Using PBEsol in the unnamed plane-wave code, we look for the strain along [1-100] under uniaxial stress that brings the mean nearest-neighbour distance of ZnSnSbAs (R3m) to 2.5845 Å, within 0.0008 Å. The runs are restricted to -2, -1, 0, +1 and +2 %. No other settings can be used.

The first run, at 0 %, gives 2.5818 Å. The value so far is too low. Since stretching a crystal usually moves its atoms apart, the next run moves to +1 %, which gives 2.5841 Å. This meets the target of 2.5845 Å within the tolerance, so no further runs are needed.